To find the biaxial strain in the (0001) plane that brings the volume per atom of MoSe2 (P6_3/mmc) to 19.409 Å³ within 0.060 Å³, runs with PBE+D3(BJ) in VASP are made at several settings. Runs could be performed at -2, -1, 0, +1 and +2 % and at no other settings.

A first calculation at 0 % gives 19.736 Å³.

The value so far was too high. Since stretching a crystal usually gives it more volume, the next run moved to -1 %, which gave 19.427 Å³. The result falls within the tolerance, which concluded the search.